At which share of Pb replaced by Ge does the mean nearest-neighbour distance of PbSe (rock salt) come to 2.8154 Å, within 0.0200 Å? I settle this with PBEsol calculations in VASP 6.6.1. My calculations are restricted to the settings 0, 25, 50, 75 and 100 %, so I cannot evaluate any value in between.

At 50 %, the first calculation yields 2.9295 Å. This is too high. With only one run, I cannot tell which way to go, so I try 75 % next. It gives 2.8600 Å. The linear estimate from the last two runs is about 91 %. The closest setting is 100 %. It gives 2.7779 Å. I stop here with no setting inside the tolerance. The results for the adjacent settings 75 % and 100 % lie on either side of 2.8154 Å. Of these, 100 % comes closer, at 2.7779 Å. Interpolating linearly between them, I would expect the target at about 89 %.